At which biaxial strain in the (111) plane does the band gap of SrSnO3 (cubic perovskite) reach 1.0 eV, within 0.1 eV? We answer this with LDA (VWN) calculations in FLEUR MaX-R8.1. All structures had been relaxed with HSE06 prior to these calculations. Calculations are available only at -1.5, 0, +1.5 and +3 %.

Starting from 0 %, the calculation gives 1.3 eV.

Too high, but a single point leaves the direction open, so a second run follows at -1.5 %. It yields 1.5 eV.

The last step went the wrong way, so +1.5 %, on the other side, is next. It gives 1.0 eV.

No further adjustment is required, as this result meets the tolerance.